Which biaxial strain in the (001) plane gives MnO2 (rutile) a mean nearest-neighbour distance of 1.8655 Å, within 0.0004 Å? We answer this with PBEsol calculations in the unnamed plane-wave code. We restrict the search to -2.4, -1.2, 0, +1.2 and +2.4 %, since these are the only settings at which a run is possible.

We begin at 0 %, which gives 1.8646 Å. The last value is too low, and stretching a crystal usually moves its atoms apart. So we step to +2.4 %, where the calculation returns 1.8689 Å. Since 0 % and +2.4 % bracket the target, we try +1.2 %, which lies between them, and get 1.8668 Å. We find no setting within the tolerance. The results for 0 % and +1.2 % enclose the target, 1.8655 Å, and 0 % lies closest at 1.8646 Å. Drawing a straight line between the two, we estimate the target at about +0.5 %.